Screening of crystals that contain titanium by effective hole mass

The effective hole mass was to come to 1.616 mₑ, within 0.090 mₑ, for one of 12 crystals that contain titanium. The candidates were calculated singly with PBEsol in VASP 6.6.1. The table below lists the band gap of each candidate, taken from earlier calculations.

```
candidate	structure	band gap (eV)
MgTiAlInN4	P3m1	0.378
Ti2GeSnO6	Fm-3m	1.240
CaZrTiPbO6	P4mm	1.971
TiSnPb2O6	R3m	2.572
Mg4TiSiO8	P3m1	4.522
Mg2TiO4	I-42d	4.281
SrTiAl2O6	I-42m	1.384
TiZnI6	R-3	0.381
HfTiSn2O8	P-1	2.030
Ti3SiO8	C2/m	1.442
LaTiNO2	Pmma	0.725
Li4TiS4	I-42m	2.364
```

Previous results for crystals that contain titanium indicated that the effective hole mass mostly rose with the band gap, those with a larger band gap having a larger effective hole mass. The search followed this. For CaZrTiPbO6, the first candidate, the effective hole mass came out as 0.807 mₑ. Being too low, the result pointed to a larger band gap. Li4TiS4 (2.364 eV) was calculated next and gave 1.668 mₑ. This crystal met the target within the tolerance, so the search ended here.